Calculations with PBEsol in VASP 6.6.1 locate the biaxial strain in the (001) plane at which the band gap of CaH2CClO3 (C2/m) comes to 3.45 eV, accepting a deviation of 0.01 eV. We compute this quantity only at -2, -1, 0, +1 and +2 %.

At 0 %, the calculation yields 3.50 eV. This lies above the target, and one point cannot show how the value changes, so a second run follows at +2 %. It gives 3.55 eV.

From a linear estimate, the target lies at about -2.0 %. The nearest setting we can use is -2 %, and it yields 3.39 eV. Since the results at -2 % and 0 % bracket the target, we choose -1 %, between them, and obtain 3.45 eV. With this value inside the tolerance around the target of 3.45 eV, the search concludes.